**Tuning the volume per atom of BaS (rock salt) by pressure**

This search looks for the pressure at which the volume per atom of BaS (rock salt) hits 31.803 Å³ to within 0.100 Å³, using MACE-MPA-0 as implemented in MACE. Runs are possible only at 0, 1, 2 and 3 GPa.

A first calculation at 0 GPa yields 33.752 Å³. The current result is too high. It helps to recall that pressure lowers the volume per atom. Following that, we moved to 2 GPa, with a result of 32.356 Å³. The linear estimate from the two latest results is about 2.8 GPa. At 3 GPa, the nearest available setting, the result is 31.749 Å³. 31.749 Å³ at 3 GPa meets the target of 31.803 Å³, so we stop here after three runs.